At which thickness of a hydrogen-capped film with (100) faces does the ionisation energy of Ge (P4_32_12) reach 5.121 eV, within 0.010 eV? To answer this, calculations with optB88-vdW in SIESTA 5.4.2 are run at several settings. It should be kept in mind that the geometries come from a prior relaxation with r2SCAN. A run is possible at each of 5.9, 8.9, 11.9 and 14.8 Å, and these are the only settings we can use.

At 11.9 Å, the initial run gives a value of 5.058 eV. The value so far lies below the target. Since one run cannot show the direction to go, we try 5.9 Å next and obtain 5.308 eV. Since the runs at 5.9 Å and 11.9 Å bracket the target, we choose 8.9 Å, which lies between them, and obtain 5.114 eV. The result is close enough to the target value of 5.121 eV to fall within the tolerance, and the search is complete after three runs.